The aim is to find, among 15 crystals of three elements, a crystal with a mean nearest-neighbour distance of 2.04 Å, allowing 0.04 Å. Calculations with SevenNet-l3i5+D3(BJ) in SevenNet are done for one candidate after another. We start from the mean atomic mass of the candidates, which is known and listed here.

```
candidate  structure  mean atomic mass (u)
RbNaO         P4/nmm                    41
Cd2AsBr          R3m                    95
Si3SnO8         C2/m                    28
ZnCd3Te4          Cm                   114
CaTiO3        I4/mcm                    27
GaAlAs2        P-4m2                    62
TiSiO4            P2                    23
Cs3NiCl5      I4/mcm                    71
ScAgO2           R3m                    46
Y2Ti2O7        Fd-3m                    35
Mo2Se3S       P2_1/m                    77
CdPb2I6         P3m1                   143
MgCd4O5          R3m                    55
In5AsP4          R3m                    77
GaAl3N4        P-43m                    26
```

For crystals of three elements, earlier results indicate that the mean nearest-neighbour distance is mostly larger where the mean atomic mass is higher. This relation helps in choosing which candidate to try.

We begin with GaAl3N4, for which the calculation gives 1.90 Å. Since the value is too low, we move to a crystal with a higher mean atomic mass, namely RbNaO at 41 u. Its result is 2.35 Å. A straight line through the last two results puts the target at a mean atomic mass of about 31 u. Among the remaining candidates, Si3SnO8 comes nearest, at 28 u, and it gives 1.81 Å. A linear estimate from the last two results suggests a mean atomic mass near 34 u. The closest remaining candidate is Y2Ti2O7, with 35 u, which yields 2.03 Å. The search thus ends with this crystal, which matches the target of 2.04 Å within the tolerance. In total it took four runs.